The question here is which biaxial strain in the (0001) plane brings the maximum zone-centre phonon frequency without LO shift of MoSe2 (R3m) to 350.1 cm⁻¹, within 0.4 cm⁻¹. We answer it with PBE+D3(BJ) calculations in the unnamed plane-wave code. Runs are possible at -1.5, -0.75, 0, +0.75 and +1.5 %, and at no other settings.

We start at 0 % and get 346.1 cm⁻¹.

Since the result falls short and one run says nothing about the direction, we try -1.5 %, which gives 350.0 cm⁻¹. With this result inside the tolerance, the search is complete after two runs.